Using PBEsol in VASP 6.6.1, we look for the thickness of a film with (110) faces that brings the surface energy of AlIr (CsCl type) to 2.017 J/m², within 0.003 J/m². What we have to work with is a fixed set of settings, namely 6.3, 10.6, 14.8 and 19 Å.

The first run is at 19 Å, and it comes out at 2.011 J/m². An extreme setting was tried first, and its value is too low. The search therefore moves to the remaining side, starting with 14.8 Å, which yields 2.019 J/m². That is within the tolerance of the target, so the search stops here.